Band gap of Li5AgCl6 (C2/m) as a function of biaxial strain in the (010) plane

I ran LDA in GPAW to find the biaxial strain in the (010) plane at which Li5AgCl6 (C2/m) reaches a band gap of 3.562 eV. The tolerance was 0.005 eV. The runs are limited to -2, -1, 0, +1 and +2 %.

I started at +2 %. That gives 3.469 eV.

Since the first run already used a setting at the end of the range, there was nowhere to go but back. Its value had been too low. I moved to 0 %. That run gives 3.524 eV.

A straight line through the last two runs reaches the target at about -1.4 %. The nearest available setting is -1 %, which gives 3.546 eV.

From the last two runs, a linear estimate gives about -1.7 %. The closest available choice is -2 %. The result there is 3.563 eV.

This one is within the tolerance. The search is finished.

For reference, this is the full list of runs in order.

```
strain (%)  band gap (eV)
2                   3.469
0                   3.524
-1                  3.546
-2                  3.563
```